The task in this entry is to find, among 11 zirconium-doped crystals that contain aluminium, one whose change in volume per atom is -3.90 % within 0.30 %. Each candidate is calculated separately with PBE in VASP. For each candidate, the table gives its distance to the site's neighbours from earlier calculations.

| candidate | crystal structure | defect | mean distance to neighbours (Å) |
|---|---|---|---|
| YSc2AlN4 | P2/m | Zr-doped, cell of 32 atoms | 2.232 |
| AlInO3 | Cm | Zr-doped, cell of 30 atoms | 2.153 |
| Sc3AlN4 | I4/mmm | Zr-doped, cell of 32 atoms | 2.237 |
| ScAlGaN3 | P3m1 | Zr-doped, cell of 24 atoms | 2.224 |
| ScAlSb2 | R3m | Zr-doped, cell of 28 atoms | 2.825 |
| LaYAl2O6 | R32 | Zr-doped, cell of 40 atoms | 2.197 |
| NbAl10W | P312 | Zr-doped, cell of 48 atoms | 2.891 |
| ScAlN2 | P3m1 | Zr-doped, cell of 36 atoms | 2.071 |
| SrAl4 | I4/mmm | Zr-doped, cell of 25 atoms | 3.420 |
| ScAl3O6 | R3 | Zr-doped, cell of 40 atoms | 2.168 |
| AlGaO3 | R32 | Zr-doped, cell of 40 atoms | 2.104 |

The choice is guided by a trend seen earlier for zirconium-doped crystals that contain aluminium. Where the distance to the site's neighbours is larger, the change in volume per atom is mostly smaller.

I start with Zr-doped Sc3AlN4 and obtain 0.25 %.

To bring the value down I take Zr-doped NbAl10W, whose distance to the site's neighbours of 2.891 Å is larger. It yields 1.03 %.

With Zr-doped NbAl10W the value moved the wrong way, which shows that distance to the site's neighbours is not the only factor. I carry on. Since the result lies above the target, I choose a candidate with a larger distance to the site's neighbours. It is Zr-doped SrAl4 (3.420 Å), and the result is -4.01 %.

The search is complete after three runs, since this is the crystal sought.